## A crystal with a target effective electron mass among crystals that contain rhenium

Which of 8 crystals that contain rhenium has an effective electron mass of 1.00 mₑ, within 0.07 mₑ? I calculated the effective electron mass for one candidate at a time, using PBE in VASP.

Earlier calculations already give the band gap of every candidate. They are listed below.

| candidate | structure | band gap (eV) |
|---|---|---|
| NaReS4 | I4_1/amd | 0.44 |
| TlReS4 | I4_1/amd | 0.81 |
| BaCaRe2H18 | P-3m1 | 3.56 |
| CsReS4 | I4_1/amd | 1.17 |
| CsReO4 | I4_1/amd | 4.15 |
| NaReO4 | I4_1/a | 3.58 |
| Ba2LiReO6 | Fm-3m | 1.83 |
| CsReSe4 | I4_1/amd | 0.57 |

For crystals that contain rhenium, earlier results show a larger effective electron mass mostly in those with a larger band gap. The search follows this.

First candidate: TlReS4, giving 0.75 mₑ.

That is too low, so the next candidate has a larger band gap: CsReS4, at 1.17 eV. It gives 0.95 mₑ.

So this crystal is the one that was wanted, and no further candidates need to be checked.